At which biaxial strain in the (0001) plane does the band gap of Al3AsP2 (P3m1) come to 1.39 eV, to within 0.01 eV? This question is addressed through PW91 calculations carried out in Quantum ESPRESSO. Only the settings -2.4, -1.6, -0.8 and 0 % are open to calculation in the present work.

The initial run was made at −1.6 % and produced 1.22 eV. As the value is too low and the direction of the dependence is not yet known, a second run followed at −0.8 %, with the result 1.31 eV.

A straight line through the last two runs reaches the target at about −0.09 %. The nearest available setting is 0 %, which gave 1.39 eV. This lies within the tolerance of the target, and the search is concluded after three runs.